A crystal with a target elastic constant C12 among crystals with the Heusler structure

Among 14 crystals with the Heusler structure, the aim is one with an elastic constant C12 of 103.07 GPa, within 5.00 GPa. Candidates are calculated one after another with PET-OMat-S in UPET 0.3.1.

Previous calculations provide the mean nearest-neighbour distance for all candidates, as follows:

| candidate | mean nearest-neighbour distance (Å) |
|---|---|
| V2FeSi | 2.5303 |
| AlCo2Ru | 2.5295 |
| VNi2Pb | 2.6634 |
| Mn2CrSn | 2.6266 |
| Ni2AgSi | 2.5385 |
| AlNi2W | 2.5572 |
| TbGaAg2 | 2.9640 |
| MnAlGa2 | 2.7831 |
| Ti2PtMo | 2.7231 |
| TiMnRh2 | 2.6597 |
| CuAgPd2 | 2.7017 |
| Ta2OsW | 2.7821 |
| CrGaCo2 | 2.4774 |
| Mn2MoSi | 2.5030 |

For crystals with the Heusler structure, earlier results show a lower elastic constant C12 mostly in those with a larger mean nearest-neighbour distance. The search follows this.

The search begins with Ta2OsW, whose elastic constant C12 is 168.99 GPa. The result is above the target, so I took TbGaAg2, with a larger mean nearest-neighbour distance of 2.9640 Å. It gives 72.30 GPa. Below the target. MnAlGa2 has a smaller mean nearest-neighbour distance, 2.7831 Å, and gives 78.27 GPa. No crystal was found. Given the results so far and the rule that set the order of the search, the window for the mean nearest-neighbour distance is 2.7821 Å to 2.7831 Å. None of the remaining candidates lies in that window. The closest result: MnAlGa2, with 78.27 GPa.